Among 12 crystals of two elements, we look for one with a density of 4.968 g/cm³, to within 0.200 g/cm³. Candidates are calculated one after another with PBE in the unnamed code. The mean atomic mass is already known for each candidate and is listed below.

\begin{tabular}{lrr}
\hline
candidate & structure & mean atomic mass (u) \\
\hline
NiAu7 & Fm-3m & 180 \\
Ge4Sn & C2/m & 82 \\
ZrO2 & P4\_2/mnm & 41 \\
Al5W & P6\_322 & 53 \\
Fe3Ni2 & Fmmm & 57 \\
Ge3N4 & P31c & 39 \\
ZrSi2 & Cmcm & 49 \\
TiMo & R-3m & 72 \\
SnC & R-3m & 65 \\
V5O12 & C2 & 26 \\
ZrTi2 & I4/mmm & 62 \\
Mg7Zn & P-6m2 & 29 \\
\hline
\end{tabular}

The choice is guided by earlier results for crystals of two elements: in these, a higher mean atomic mass mostly comes with a higher density. The search begins with V5O12, which gives 3.012 g/cm³. The last result is too low, so the next candidate has a higher mean atomic mass: ZrSi2, with 49 u. It gives 4.856 g/cm³. This is the crystal that was looked for. The search took two runs.